Our aim is to find the biaxial strain in the (0001) plane at which Sb2Te2S (R3m) has a band gap of 0.50 eV, within 0.01 eV. To this end we carry out a series of HSE06@PBE calculations in GPAW 26.7.0. The starting point for these calculations was a set of structures already relaxed with PBE+D3(BJ). We should keep in mind that runs are possible only at 0, +0.75, +1.5 and +2.25 %.

At 0 %, the first calculation gives a value of 0.64 eV.

A value that is too high at an end of the range tells us which way to go, since settings exist on one side only. The next step is +0.75 %, and this run gives 0.58 eV.

By a linear estimate from the last two runs, the target should lie at about +1.75 %. The run at +1.5 %, the nearest setting available, gives 0.50 eV.

That falls within the tolerance, so no further runs are needed, and the search is complete after three runs.